This experiment searches 14 films that contain germanium for an ionisation energy of 9.3 eV, with a tolerance of 0.2 eV. The ionisation energy of each candidate is obtained separately with HSE06 in VASP. Structural relaxation preceded these calculations and was done with r2SCAN.

The candidates and their band gap, as obtained in earlier calculations, are set out below.

```
candidate          crystal structure             film  band gap (eV)
ZnGeN2(11-20)                    R3m            6.4 Å          1.824
GeO2(001)                   P4_12_12            9.0 Å          3.954
TiGeO4(010)                     Cmmm            6.4 Å          3.365
Si2GeN4(010)                  P2_1/m            4.4 Å          1.795
Ga2GeS(110)                    I-42d            7.9 Å          1.612
BaAlGeF(101)                  P4/nmm            7.7 Å          0.356
HfGeN2O(010)                      Cc           12.3 Å          2.982
ZrGeO4(010)                   P2_1/c            9.3 Å          4.636
GeSn(001)                       Pmma  6.2 Å, H-capped          1.377
Si2Ge3Sn(100)                 Pmn2_1  8.1 Å, H-capped          1.841
GeSn4Te4Se(11-20)                R3m            8.7 Å          1.061
MgSc2GeO6(010)                P2_1/c            5.3 Å          4.866
ThGeO4(001)                   I4_1/a            5.7 Å          5.370
Ca2Ge(010)                      Pnma            9.6 Å          0.403
```

The choice is guided by earlier results for films that contain germanium: in most of them, a larger band gap is accompanied by a higher ionisation energy. First to be calculated is ZnGeN2(11-20), with 6.3 eV. Below target. Next: GeO2(001), larger band gap (3.954 eV). Result: 9.2 eV. This crystal is therefore the one sought, and no further candidates are examined.